Candidates from crystals that contain potassium with a prescribed band gap

The aim of this search is to identify, among 11 crystals that contain potassium, one whose band gap equals 7.274 eV to within 0.200 eV. Each candidate was calculated individually with GPAW at the HSE06@PBE level. The atomic positions and cell parameters used were those obtained from a previous PBEsol relaxation. Known values of mean atomic mass for the candidates are collected in the table below.

```
candidate   structure  mean atomic mass (u)
K3NaBr2O         I4mm                 45.16
K2Ag2TeSe        P4mm                 83.42
K3As            Fm-3m                 48.05
KH          rock salt                 20.05
K2BaMgP2O8      P-3m1                 30.70
KAgF4          I4/mcm                 37.16
KBiF6        P4_2/mcm                 45.26
K2MoO4         spinel                 34.02
KTaF6        P4_2/mcm                 41.75
K3As         P6_3/mmc                 48.05
KNbO3              Pm                 36.00
```

Previous results for crystals that contain potassium show a general tendency for the band gap to be smaller when the mean atomic mass is higher, and candidates were chosen with this in mind.

The first candidate is K3As (P6_3/mmc), for which the band gap comes out at 0.756 eV.

Being below the target, this result points to a lower mean atomic mass. K2BaMgP2O8, with 30.70 u, was therefore calculated next and gives 7.336 eV.

This crystal meets the requirement, and no further candidates were examined.